A target volume per atom among crystals that contain tungsten

Here 13 crystals that contain tungsten are searched for a volume per atom of 26.32 Å³, within 0.30 Å³, with one candidate at a time calculated by rev-vdW-DF2 in VASP 6.6.1. Each candidate's mean atomic mass is known beforehand and appears in the table below.

| candidate | mean atomic mass (u) |
|---|---|
| WMo3Te4Se4 (P-6m2) | 108.16 |
| NbW3Se8 (Imm2) | 106.35 |
| WSnS4 (P3m1) | 71.80 |
| W2Te3S (P-3m1) | 130.42 |
| VWTe2Se2 (P-6m2) | 107.99 |
| Nb2W2Te7Se (P3m1) | 127.14 |
| W2MoS6 (Cm) | 72.89 |
| W3MoSe3S5 (Pm) | 87.06 |
| PtWTe4 (P2/m) | 148.22 |
| CrWO6 (P4/n) | 41.48 |
| WS3 (P4/ncc) | 70.00 |
| NbW3SeS7 (P3m1) | 78.98 |
| TiWMo2S8 (P-6m2) | 56.67 |

Earlier results for crystals that contain tungsten show that those with a higher mean atomic mass mostly have a larger volume per atom, which guides the choice among these candidates.

For W2Te3S, the first candidate, the result is 23.41 Å³. The value falls short, so the choice falls on a higher mean atomic mass: PtWTe4 (148.22 u) yields 26.17 Å³. Since this is within the tolerance of the target value, this crystal is the one that was looked for, found after two runs.